The search is among 13 crystals that contain phosphorus. The target is a band gap of 1.599 eV, within 0.060 eV. Calculations are made singly, with PBE+D3(BJ) in Quantum ESPRESSO. For the structures, an earlier relaxation with PBEsol was used. The mean atomic mass of each candidate is available beforehand. It is shown here.

```json
[
  {"candidate": "Ga2InP3", "structure": "P3m1", "mean atomic mass (u)": 58},
  {"candidate": "Ca3Ag3As2P", "structure": "P-62m", "mean atomic mass (u)": 69},
  {"candidate": "Al2AsP", "structure": "Pmn2_1", "mean atomic mass (u)": 40},
  {"candidate": "ZnPbAsP", "structure": "P3m1", "mean atomic mass (u)": 95},
  {"candidate": "ZnSnAsP", "structure": "P3m1", "mean atomic mass (u)": 72},
  {"candidate": "GaAlP2", "structure": "P3m1", "mean atomic mass (u)": 40},
  {"candidate": "Sn2P2IBr", "structure": "Cm", "mean atomic mass (u)": 84},
  {"candidate": "GaInSbP", "structure": "P3m1", "mean atomic mass (u)": 84},
  {"candidate": "Al5As4P", "structure": "I-4m2", "mean atomic mass (u)": 47},
  {"candidate": "B4P3N", "structure": "P6_3mc", "mean atomic mass (u)": 19},
  {"candidate": "Cd4AsPCl2", "structure": "P1", "mean atomic mass (u)": 78},
  {"candidate": "SrCaPI", "structure": "Pmm2", "mean atomic mass (u)": 71},
  {"candidate": "ZnGeAsP", "structure": "P3m1", "mean atomic mass (u)": 61}
]
```

For crystals that contain phosphorus, earlier results indicate that a higher mean atomic mass mostly goes with a smaller band gap. The candidates are chosen with this in mind.

A first calculation is made for Ca3Ag3As2P. It gives 0.000 eV. The value is too low. The next candidate, Al2AsP, has a lower mean atomic mass (40 u). For it, 1.653 eV is obtained. The crystal sought has therefore been found.